Target: a band gap of 4.580 eV within 0.200 eV, among 10 crystals that contain calcium. Each candidate was calculated individually with PBEsol using GPAW. Atomic positions and cell parameters were taken from earlier relaxations with PBE.

For all candidates, the mean atomic mass is already known and is given in the following table.

```
candidate      structure  mean atomic mass (u)
SrCaTi2O6           P4mm                  31.9
Ca2LaTaO6           I4/m                  49.6
CaZrAl2O6            R32                  28.1
CaZnCd2O4             P1                  49.3
CaBi2O6         P4_2/mnm                  61.6
SrCaFePbO6         F-43m                  48.7
CaF2            fluorite                  26.0
SrCaHfRuO6         F-43m                  50.3
Ba2CaIrO6          Fm-3m                  60.3
CaHF        half-Heusler                  20.0
```

Earlier results for crystals that contain calcium show that those with a higher mean atomic mass mostly have a smaller band gap. This trend guided the choice of candidates.

The first candidate is Ca2LaTaO6, with a band gap of 3.355 eV. To raise the result, a candidate with a lower mean atomic mass was selected: SrCaFePbO6, with 48.7 u. It gives 0.000 eV. The result for SrCaFePbO6 moved away from the target, contrary to the rule of thumb, so the mean atomic mass alone does not determine the outcome. The search was continued. To raise the result, a candidate with a lower mean atomic mass was selected: CaHF, with 20.0 u. It gives 4.514 eV. The result matches the target of 4.580 eV within the tolerance, so this is the crystal sought.